### Search of crystals of two elements for a given longitudinal speed of sound

Target: longitudinal speed of sound of 4.43 km/s, tolerance 0.20 km/s, among 13 crystals of two elements. Longitudinal speed of sound is computed per candidate, using LDA in VASP. Mean atomic mass is already known for all candidates:

| candidate | mean atomic mass (u) |
|---|---|
| Li2O (antifluorite) | 9.96 |
| MgAg (CsCl type) | 66.09 |
| Li3Ga (Fm-3m) | 22.64 |
| GaPd (CsCl type) | 88.07 |
| AuPd (P4/mmm) | 151.69 |
| Ni3Pd (Cu3Au type) | 70.62 |
| BaTe (rock salt) | 132.47 |
| HfO2 (fluorite) | 70.16 |
| BN (zinc blende) | 12.41 |
| InAg3 (Cu3Au type) | 109.61 |
| AlCo (CsCl type) | 42.96 |
| Fe3Ag (Cu3Au type) | 68.85 |
| YNi2 (cubic Laves) | 68.76 |

Earlier results for crystals of two elements show that a higher mean atomic mass mostly comes with a lower longitudinal speed of sound. This guides the choice of candidate.

The first crystal calculated is Ni3Pd, with a longitudinal speed of sound of 5.97 km/s. The result is above target, so GaPd, with a higher mean atomic mass of 88.07 u, is next. It gives 4.56 km/s. That matches the target of 4.43 km/s, so this crystal is the answer. Search closed after two runs.